The question for ZnSnPbSe4 (I-4) is at which strain along [001] under uniaxial stress its transverse strain reaches 0.28 %, within 0.05 %. I am answering it with r2SCAN calculations in the unnamed code. Runs are possible only at -2, -1, +1 and +2 %, so the answer has to come from these settings.

My first calculation was at +1 %. The result is -0.25 %. The value so far was too low. Since a crystal that is stretched in one direction usually shrinks across it, I moved to -1 %, on the side this points to, and obtained 0.26 %. That is close enough to the target of 0.28 %, and the search ends here.